Looking through crystals of three elements for a set bulk modulus

Among 13 crystals of three elements, we look for a bulk modulus of 189.07 GPa, within 6.00 GPa. Calculations with PET-OMat-S in UPET handle one candidate at a time.

Earlier calculations already give the volume per atom of each candidate. The table below lists them.

```
candidate  structure  volume per atom (Å³)
TaVO4           Pnc2                 11.40
ThAl8Cu4      I4/mmm                 15.71
CoPtSi4       P4/mmm                 14.41
ScAlN2         P-4m2                 12.58
TiTaW2        P4/mmm                 16.60
NdMo6Te8         R-3                 25.36
CaClF         P4/nmm                 17.67
Al5As3P2          Cm                 22.42
Ta5NbN6           Cm                 11.60
Zr3HfO8         C222                 14.48
In2CN           R-3m                 13.57
Ni2CuIr         Pmmm                 12.09
FeCoPd2         Cmmm                 13.56
```

The choice of candidates draws on a trend seen in crystals of three elements. There, a larger volume per atom mostly goes with a lower bulk modulus. First up is FeCoPd2, with a result of 130.63 GPa. The result is too low. The next pick is TaVO4, with a smaller volume per atom of 11.40 Å³. It returns 192.33 GPa. The result falls within the tolerance. This is the crystal the search set out to find.